One candidate at a time, HSE06+BSE calculations in VASP 6.6.1 give the exciton binding energy of 12 crystals that contain oxygen until one reaches 0.50 eV, within 0.03 eV. These calculations used structures already relaxed with HSE06. Earlier calculations give the refractive index at 589 nm with excitons of each candidate:

| candidate | structure | refractive index at 589 nm, with excitons |
|---|---|---|
| Li2O | antifluorite | 1.8 |
| MnWO4 | P2/c | 2.4 |
| BaSrZr2O6 | Imm2 | 2.2 |
| HfO2 | rutile | 2.1 |
| Y2O3 | R-3c | 2.0 |
| CO2 | I-42d | 1.8 |
| PNO | I2_12_12_1 | 1.8 |
| SiO2 | I4_1/amd | 1.8 |
| ZrSiO4 | I4_1/amd | 2.0 |
| TaNbO5 | Cm | 2.1 |
| Ca3Nb2O8 | C2/m | 2.0 |
| Ba2Al3GaO8 | P3 | 1.8 |

Among crystals that contain oxygen, those with a higher refractive index at 589 nm with excitons mostly have a smaller exciton binding energy, according to earlier results. The choice follows that. SiO2 comes first, with an exciton binding energy of 0.75 eV. To bring the value down, the next candidate has a higher refractive index at 589 nm with excitons: ZrSiO4 (2.0). It returns 0.92 eV. Against the tendency, ZrSiO4 landed further from the target. Clearly refractive index at 589 nm with excitons alone does not decide. To bring the value down, the next candidate has a higher refractive index at 589 nm with excitons: BaSrZr2O6 (2.2). It returns 0.51 eV. This is the crystal that was looked for.